We search 10 crystals that contain silicon for a density of states near the Fermi level of 0.432 states/eV per atom, within 0.010 states/eV per atom, running BLYP in SIESTA on a single candidate at each step. Before these calculations, we relax all crystal structures with PBE.

The table below lists the known mean atomic mass for every candidate.

```
candidate          mean atomic mass (u)
CrCo2Si (Heusler)                 49.49
ZrHfSi2 (Pmc2_1)                  81.47
Co2PtRuSi4 (R-3m)                 65.79
Ti2NbSi6 (C222)                   39.68
CoRuMo2Si2 (Pmmm)                 68.01
HfNiSi2 (Pmma)                    73.34
YAu2Si2 (I4/mmm)                 107.80
Pt2SiGe (P2_1/m)                 122.72
Co2NiRuSi4 (R-3m)                 48.75
WMoSi2Ge2 (C2/m)                  80.20
```

Earlier results for crystals that contain silicon show that those with a higher mean atomic mass mostly have a lower density of states near the Fermi level. This guides the choice of the next candidate. For the first candidate, CoRuMo2Si2, the calculation yields a density of states near the Fermi level of 0.667 states/eV per atom. Since the value is too high, the next choice is YAu2Si2, with a higher mean atomic mass of 107.80 u. The calculation returns 0.242 states/eV per atom. The last two results suggest, by a linear estimate, a mean atomic mass of about 90.01 u, so the next candidate is ZrHfSi2 (81.47 u). Its result is 0.253 states/eV per atom. The result lies below the target. We move to a lower mean atomic mass and take HfNiSi2 (73.34 u), which yields 0.435 states/eV per atom. This meets the target of 0.432 states/eV per atom, and the search stops after four runs.